**Search of films that contain oxygen for a target ionisation energy**

Which of 13 films that contain oxygen has an ionisation energy of 5.77 eV within 0.09 eV? Candidates are calculated one at a time with PBE in GPAW 26.7.0. Known mean nearest-neighbour distances of the candidates, from earlier calculations, are as follows.

```
candidate        crystal structure    film  mean nearest-neighbour distance (Å)
YTaO4(010)                    C2/c   5.5 Å                                1.923
In2Ge2O7(110)                 C2/m  16.0 Å                                1.852
Cd2SnO4(010)                  Pbam   5.1 Å                                2.106
SiGeO4(001)                   P2_1  21.4 Å                                1.673
ZnSnO3(100)                   C2/m  12.6 Å                                1.980
HfO2(100)                   Pca2_1  10.5 Å                                2.023
ZnP2O6(001)                   C2/c   9.5 Å                                1.586
TeO3(100)                     Pnma  13.2 Å                                1.906
RbClO3(11-20)                  R3m  12.1 Å                                1.812
ZrHfO4(010)                 P2_1/m   3.6 Å                                1.995
SiO2(100)                 P4_32_12   7.6 Å                                1.638
LaTiTaO6(11-20)               P312   7.9 Å                                1.955
HfGeO4(010)                   Cmmm  10.0 Å                                1.963
```

Among films that contain oxygen, mean nearest-neighbour distance and ionisation energy mostly move in opposite directions in earlier results: a larger mean nearest-neighbour distance goes with a lower ionisation energy. The search uses this.

1. Starting with YTaO4(010), the calculated ionisation energy is 7.07 eV.
2. To bring the value down, a crystal with a larger mean nearest-neighbour distance is taken: Cd2SnO4(010), at 2.106 Å. Its result is 5.64 eV.
3. A straight line through the last two results places the target at a mean nearest-neighbour distance of about 2.089 Å. Of the remaining candidates, HfO2(100) is nearest, at 2.023 Å, and gives 7.02 eV.

The mean nearest-neighbour distance window set by the results and the search rule, 2.023 Å to 2.106 Å, contains no untried candidate, so the search ends without a match. The closest result was for Cd2SnO4(010), which gave 5.64 eV.